Finding the strain along [001] under uniaxial stress at which C (diamond) reaches a target minimum direct gap

To find the strain along [001] under uniaxial stress that brings the minimum direct gap of C (diamond) to 5.349 eV (tolerance 0.030 eV), we ran a series of PW91 calculations in PySCF. Prior to these calculations, all structures were relaxed with PBEsol. Only the settings -3, -2, -1 and 0 % are accessible in the present set of runs.

Our initial setting of -3 % gives 5.161 eV. -2 % was tried next, because the first run, made at the end of the range of settings, gave a value that was too low and left candidates on one side only. It gave 5.353 eV. No further settings were tried, as this value falls within the tolerance. The search thus required two runs.